The task: find the biaxial strain in the plane normal to [001] that gives Si (diamond) a pressure of -2.00 GPa, within 0.20 GPa. We use PBEsol in the unnamed code. Only the settings -2.5, -1.5, +0.5, +1.5 and +2 % are available for a run, and the search stays within them.

The search begins at -2.5 %, which gives 3.03 GPa. So far the value is too high. We know that stretching a crystal lowers the pressure in it. This points to +0.5 % as the next setting, and it yields -0.56 GPa. Drawing a straight line through the last two results, we expect the target at about +1.70 %. The closest setting we can use is +1.5 %, which yields -1.62 GPa. A straight line through the last two runs reaches the target at about +1.86 %. The nearest available setting is +2 %, and it gives -2.12 GPa. This lies within the tolerance, so the search stops after four runs.